For ZrTiS4 (P-4m2), the goal is a lattice parameter a of 4.267 Å within 0.004 Å, and the pressure that gives it is sought through PET-OMat-S calculations in UPET 0.3.1. Runs are possible at 0, 2, 4, 6 and 8 GPa only, so the answer has to be one of these settings.

The first run, at 0 GPa, gives 4.296 Å.

So far the result is too high, and because pressure usually shortens the lattice parameters, the search moves to 2 GPa. There the calculation gives 4.270 Å. With this value inside the tolerance, the search stops after two runs.